To determine the biaxial strain in the (100) plane at which TiFePbBiO6 (Imm2) attains a volume per atom of 13.23 Å³, within 0.02 Å³, a series of r2SCAN calculations was carried out in VASP. Only the settings -1.5, -1, -0.5 and 0 % can be examined, as the runs are restricted to these values.

The value obtained at -1.5 %, the starting point, is 13.03 Å³. Because stretching a crystal usually gives it more volume, a result that is too low points to the side of the range where -1 % lies, and the run at that setting gave 13.13 Å³. The straight line connecting the two latest results crosses the target at about -0.50 %, and the nearest available choice, -0.5 %, gives 13.23 Å³. This is close enough to the target of 13.23 Å³, and the search ended after three runs.